# Picking a crystal by its elastic constant C12 among crystals of space group P4mm

The task: find, among 11 crystals of space group P4mm, a crystal whose elastic constant C12 is 79.2 GPa within 4.0 GPa. We run MACE-MPA-0 in MACE, one candidate at a time. The table shows the volume per atom of every candidate, taken from earlier calculations.

| candidate | volume per atom (Å³) |
|---|---|
| ZrTi2Pb3O9 | 14.74 |
| Mn2Al2GaGe | 14.94 |
| Al2CoNi3 | 11.60 |
| ScNb3Al12 | 15.98 |
| TaNbRu3W | 15.75 |
| TiTaNbNi9 | 12.27 |
| Al2CoCu | 12.81 |
| TiTaNbCo9 | 12.02 |
| CoNiPtRu | 12.93 |
| TiMoCN | 10.16 |
| Hf3CrC2N2 | 11.47 |

In earlier results for crystals of space group P4mm, the elastic constant C12 was mostly lower where the volume per atom was larger. This tells us which candidate to try next. The first calculation, for TiMoCN, gives an elastic constant C12 of 268.0 GPa. That is too high, so the next pick has a larger volume per atom: TaNbRu3W, at 15.75 Å³. It gives 81.9 GPa. So this crystal is the one we were looking for.